Searching crystals that contain aluminium for a wanted Young's modulus

We have 15 crystals that contain aluminium. We want one with a Young's modulus of 87 GPa, give or take 7 GPa. Each candidate is calculated in turn, using PET-OMat-S in UPET.

The table below lists the volume per atom for each candidate. These values come from earlier calculations.

\begin{tabular}{lr}
\hline
candidate & volume per atom (Å³) \\
\hline
GaAlAs2 (Pmn2\_1) & 23.7 \\
AlNi (P4/mmm) & 12.0 \\
Al2Ni2Ag (R-3m) & 13.8 \\
Hf2MnAl2Mo (Amm2) & 16.7 \\
Al3InCu2Au2Te8 (C2) & 30.2 \\
Nb3AlCu2 (P4/mmm) & 15.7 \\
Al2CuAgS4 (I-4) & 20.1 \\
SrAlGaS4 (P4/nbm) & 24.3 \\
ZrTiAl6 (I4mm) & 16.6 \\
Ta2NbAl9 (C2/m) & 16.0 \\
AlGa2In3As3P3 (P31m) & 25.1 \\
Al3GaCu2 (Pmmm) & 16.4 \\
TiNbAl3NiRu4 (Amm2) & 14.1 \\
Al4SeC2S (I-4) & 16.1 \\
AlGaIn2AsP3 (Pmm2) & 24.2 \\
\hline
\end{tabular}

We can use a trend seen in crystals that contain aluminium. Those with a larger volume per atom mostly have a lower Young's modulus. We begin with Al3GaCu2. Its calculated Young's modulus is 101 GPa. Above the target, so the next candidate should have a larger volume per atom. ZrTiAl6, at 16.6 Å³, gives 181 GPa. The value for ZrTiAl6 went the wrong way. A rule of thumb is only a tendency. Clearly the volume per atom is not the whole story. We keep searching. Since the value exceeds the target, the next candidate should have a larger volume per atom. This is SrAlGaS4, at 24.3 Å³, which yields 50 GPa. From a straight line through the last two results, we expect the target near a volume per atom of 22.1 Å³. Among those left, GaAlAs2 is nearest, with 23.7 Å³. There we get 98 GPa. Since the value exceeds the target, the next candidate should have a larger volume per atom. This is AlGaIn2AsP3, at 24.2 Å³, which yields 91 GPa. This crystal meets the target, 87 GPa, and we stop after five runs.